The task is to find, among 12 crystals that contain hafnium, one with a band gap of 4.61 eV, within 0.20 eV. Candidates are calculated one after another with MGGAC in VASP. The crystal structures used here had been relaxed beforehand with r2SCAN. The mean atomic mass of each candidate is already known and is listed below.

| candidate | mean atomic mass (u) |
|---|---|
| HfPbO3 (P6_3/mmc) | 86.74 |
| HfSnPb2O6 (P4/mmm) | 80.76 |
| MgHfN2 (R-3m) | 57.70 |
| HfNbPb2O6 (P4/mmm) | 78.18 |
| Hf3Pt4 (I4/mmm) | 187.97 |
| ZrHfPd6 (P4/mmm) | 113.53 |
| ZrHfPb2O6 (P4/mmm) | 78.01 |
| HfTiPb2O6 (P4/mmm) | 73.68 |
| CaHfO3 (P6_3/mmc) | 53.31 |
| HfTiPd6 (P4/mmm) | 108.11 |
| HfPtSi (Pnma) | 133.89 |
| HfSiO4 (I4_1/amd) | 45.10 |

Earlier results for crystals that contain hafnium show that those with a higher mean atomic mass mostly have a smaller band gap, and we use this to guide the choice.

HfPbO3 is the first candidate. Its result is 3.49 eV. The result lies below the target, so we pick MgHfN2, whose mean atomic mass of 57.70 u is lower. Its result is 1.85 eV. This goes against the rule: MgHfN2 is further from the target, not closer. The mean atomic mass evidently does not decide everything, and the search goes on. Since the result is below the target, the next candidate should have a lower mean atomic mass. We choose HfSiO4 (45.10 u), which gives 6.15 eV. We next take CaHfO3, whose mean atomic mass of 53.31 u is closest to the linear estimate of 49.61 u from the last two results. It gives 4.59 eV. This crystal meets the target within the tolerance, and no further candidates need to be checked.